We screen 13 crystals of space group P2_1/c for a band gap of 4.217 eV, allowing 0.200 eV, with sequential PBE calculations in VASP.

The following table collects the formation energy of each candidate as obtained in earlier calculations.

| candidate | formation energy (eV/atom) |
|---|---|
| HfSe2O6 | -1.73 |
| Y2MgZrO6 | -3.35 |
| ZnCuS4 | -0.22 |
| MgBeTe4 | -0.27 |
| HgP2 | 0.04 |
| HfSnS4 | -0.80 |
| WMoO4 | -1.89 |
| MgBeSe4 | -0.53 |
| GeSnN2 | 0.10 |
| TeSeO6 | -0.45 |
| GeTe2O6 | -1.24 |
| CuBr2 | -0.32 |
| Ba2Bi2O5 | -1.94 |

The choice of candidates follows a trend seen in earlier results for crystals of space group P2_1/c. In these, a higher formation energy usually comes with a smaller band gap. GeTe2O6 comes first, with a calculated band gap of 3.799 eV. Since the result is too low, the next candidate has a lower formation energy. HfSe2O6 (-1.73 eV/atom) gives 4.196 eV. This crystal is therefore the one we look for, and the search ends.